Among 13 crystals that contain strontium, one with a formation energy of -1.75 eV/atom, within 0.06 eV/atom, is sought. Each candidate gets a separate SevenNet-l3i5+D3(BJ) calculation in SevenNet 0.13.0.

Earlier calculations give the volume per atom of each candidate:

| candidate | structure | volume per atom (Å³) |
|---|---|---|
| SrTiO3 | R3m | 12.0 |
| SrTi2PbO6 | P4mm | 12.3 |
| Sr2ScNbO6 | C2/c | 13.3 |
| Sr3Nb2O8 | R-3m | 15.9 |
| SrHf2PbO6 | Fm-3m | 14.1 |
| Sr2ZrTiO6 | Pmm2 | 13.5 |
| Ba2Sr3Ta2Nb2O15 | P3m1 | 14.0 |
| SrTe | rock salt | 36.3 |
| BaSrTi2O6 | Imm2 | 12.6 |
| SrCaSn2O6 | P4/mmm | 13.4 |
| SrCaTi2O6 | P4/mmm | 11.8 |
| Sr2HfSnO6 | P4/mcc | 13.6 |
| SrHfS3 | P4mm | 24.2 |

Among crystals that contain strontium, earlier results link a larger volume per atom to a higher formation energy in most cases. The search uses this. The first run, on SrCaTi2O6, yields -3.20 eV/atom. A larger volume per atom should raise the result, so SrTe (36.3 Å³) follows and gives -1.77 eV/atom. The search ends here. This crystal meets the target of -1.75 eV/atom.